## Finding the pressure that gives ZnSnO2 (Pm) a target volume per atom

We ask at which pressure the volume per atom of ZnSnO2 (Pm) reaches 14.3 Å³, within 0.1 Å³. We answer this with MACE-MPA-0 calculations in MACE. Calculations are available only at 0, 4, 8 and 16 GPa.

Our first run uses 0 GPa and returns 15.0 Å³.

The current result is too high. It is known that pressure lowers the volume per atom. This points to 4 GPa, which yields 14.3 Å³.

The target, 14.3 Å³, is thus met within the tolerance. In total the search took two runs.